Among 12 crystals that contain selenium, which one has a Debye temperature of 214.06 K to within 6.00 K? I find out by calculating candidates one by one with PET-OMat-S, in UPET 0.3.1.

Known beforehand is the mean atomic mass of each candidate. It is listed here.

| candidate | structure | mean atomic mass (u) |
|---|---|---|
| ZnFe2Se4 | spinel | 70.42 |
| Mg3ZnTe2SeS | Pm | 63.07 |
| Hg4Te2SeS | C2/m | 146.07 |
| Ca3SeS2 | P-6m2 | 43.89 |
| In2CuAgSe4 | Ama2 | 89.62 |
| Cu3AsSe3S | R3m | 66.82 |
| ZnIn2Te3Se | Cm | 108.11 |
| Mg6Te4SeS | Cm | 63.94 |
| Ge2Sn2TeSe3 | Cm | 93.40 |
| NaBiP2Se6 | P2_1 | 76.77 |
| Cu3Se2 | P4mm | 69.72 |
| Cd4HgSe4S | R3m | 99.82 |

I choose candidates with the help of earlier results for crystals that contain selenium: in these, the mean atomic mass and the Debye temperature mostly move in opposite directions, so a higher mean atomic mass points to a lower Debye temperature.

A first calculation, for In2CuAgSe4, gives a Debye temperature of 186.83 K. The result stays under the target, so the next candidate should have a lower mean atomic mass. For NaBiP2Se6, with 76.77 u, I get 150.45 K. With NaBiP2Se6 the value moved the wrong way, which shows that mean atomic mass is not the only factor. I carry on. Since the result lies below the target, I choose a candidate with a lower mean atomic mass. It is Ca3SeS2 (43.89 u), and the result is 372.55 K. A straight line through the last two results puts the target at a mean atomic mass of about 67.35 u. Of the candidates left, Cu3AsSe3S comes nearest with 66.82 u, and it gives 224.02 K. Drawing a straight line through the two latest results, I expect the target at a mean atomic mass of roughly 68.36 u. Among those left, Cu3Se2, at 69.72 u, is nearest, and I obtain 214.35 K. This is the crystal I was looking for.